**Selection from crystals that contain tantalum by formation energy**

Among 13 crystals that contain tantalum, a crystal with a formation energy of -1.219 eV/atom, within 0.100 eV/atom, is sought. Each candidate is calculated in turn with PBE using CP2K 2026.2.

The table below gives the known mean atomic mass of each candidate.

```
candidate          mean atomic mass (u)
HfTiTa2O8 (Cmm2)                   59.7
Ta5NbN6 (Cm)                       90.1
Ta3SiGe4 (P-43m)                  107.7
HfTaO4 (R-3m)                      70.6
ZrTa6SiC4 (P-6m2)                 104.4
HfTaFe4 (P6_3mc)                   97.1
Lu2TaPO8 (Cm)                      57.5
TaGaGe2 (P6_3mc)                   99.0
TaAl2BiO8 (P2)                     47.7
Ta2NbWSe8 (P-1)                   105.9
ScTaGePb3 (C2)                    153.4
TaNbSe5 (Amm2)                     95.5
Ta6PdPt (P4/mmm)                  173.4
```

In earlier results for crystals that contain tantalum, the formation energy is mostly higher when the mean atomic mass is higher. This relation is used to select the next candidate.

1. For HfTaFe4, the first candidate, the formation energy comes out as -0.232 eV/atom.
2. Since the value exceeds the target, a crystal with a lower mean atomic mass is chosen next. This is HfTaO4, at 70.6 u, which gives -2.931 eV/atom.
3. The linear estimate from the last two results is a mean atomic mass of about 87.4 u. Ta5NbN6, with 90.1 u, is the nearest remaining candidate. Its result is -1.289 eV/atom.

This matches the target within the tolerance, so this crystal is the one sought.